Calculations with G0W0@PBEsol in VASP were used to determine at which biaxial strain in the (001) plane the band gap of MgO (rock salt) came to 7.210 eV, within 0.030 eV. Prior to these calculations, r2SCAN had been used to relax the crystal structures. Only the settings -1.6, -0.8, 0, +0.8 and +1.6 % were available for the runs.

The search began at 0 %, which gave 7.366 eV.

The value was too high. Since one run alone did not show which way to go, a second run followed at +0.8 %, giving 7.215 eV.

This met the target within the tolerance, which concluded the search.